We sought the pressure at which the Grüneisen parameter of TaC (rock salt) reaches 1.89 to within 0.01, using LDA calculations in VASP. Runs are available at 0, 2.5, 5 and 7.5 GPa and at no other settings.

At 0 GPa, the initial run gave a value of 1.99. An extreme setting was used for the first run, and its value exceeded the target. The remaining candidates therefore all lay to one side of it. Moving to 2.5 GPa gave 1.95.

Since the step did not go far enough, the next point was taken beyond it, at 5 GPa, giving 1.92. A linear estimate based on the last two runs places the target near 7.5 GPa. We therefore calculated at 7.5 GPa, the closest available setting, and obtained 1.89. With this value inside the tolerance, the search was concluded.